**Adjustment of pressure for a prescribed volume per atom of K2TaNbO6 (Fm-3m)**

Sought: the pressure that gives K2TaNbO6 (Fm-3m) a volume per atom of 12.509 Å³, within 0.020 Å³. All runs were made with PET-MAD-S 1.6+D3(BJ) in UPET. No settings other than 0, 2.5, 5 and 7.5 GPa were considered in the calculations.

The first run, at 0 GPa, gives 12.675 Å³. The next run used 2.5 GPa, which gave 12.498 Å³. This setting was chosen on the side indicated by physics, since pressure lowers the volume per atom and the preceding value was too high. The deviation from the target is within the tolerance. The search was therefore closed. Interpolation between the runs places the exact value of 12.509 Å³ at about 2.34 GPa.